Which of 13 crystals that contain lanthanum has a maximum zone-centre phonon frequency without LO shift of 468.34 cm⁻¹, within 20.00 cm⁻¹? The maximum zone-centre phonon frequency without LO shift is calculated with MACE-MPA-0 in MACE, one candidate at a time.

The table below lists the mean nearest-neighbour distance of every candidate, taken from earlier calculations.

| candidate | mean nearest-neighbour distance (Å) |
|---|---|
| La4Hf3O12 (R-3) | 2.145 |
| LaYAl2O6 (Fm-3m) | 2.041 |
| LaZnAgAs2 (P3m1) | 2.703 |
| LaCoP3 (C2/m) | 2.282 |
| KLaHfRuO6 (F-43m) | 2.169 |
| KLaRu2O6 (P4/mmm) | 2.141 |
| LaBi3O8 (Cm) | 2.160 |
| LaScO3 (Pnma) | 2.169 |
| La2ScAl3O9 (P-3m1) | 2.025 |
| RbLaAu4O8 (I-4) | 2.123 |
| LaYMgO4 (Aem2) | 2.115 |
| LiLa2ZnTl2 (P-6m2) | 3.042 |
| NaLaZr2O6 (Cm) | 2.138 |

The search draws on a trend seen earlier for crystals that contain lanthanum: a larger mean nearest-neighbour distance mostly comes with a lower maximum zone-centre phonon frequency without LO shift.

1. For LaZnAgAs2, the first candidate, the maximum zone-centre phonon frequency without LO shift comes out at 176.64 cm⁻¹.
2. Below target, so the search moves to LaCoP3, with a smaller mean nearest-neighbour distance (2.282 Å), and obtains 460.31 cm⁻¹.

This crystal fits the requirement within the tolerance, which completes the search after two runs.